For PaBa2YO6 (Fm-3m), we searched for the pressure yielding a mean nearest-neighbour distance of 2.3362 Å within 0.0020 Å, with each run calculated at the PBEsol level in the unnamed plane-wave code. Runs can be carried out only at 0, 2.5, 5 and 10 GPa, with no intermediate settings.

The search starts at 0 GPa with a result of 2.3486 Å.

So far the value is too high. It is known that pressure usually brings the atoms closer together, and the search therefore continues with 2.5 GPa, for which we obtain 2.3358 Å.

The result lies close enough to 2.3362 Å to fall within the tolerance, and no further runs are needed.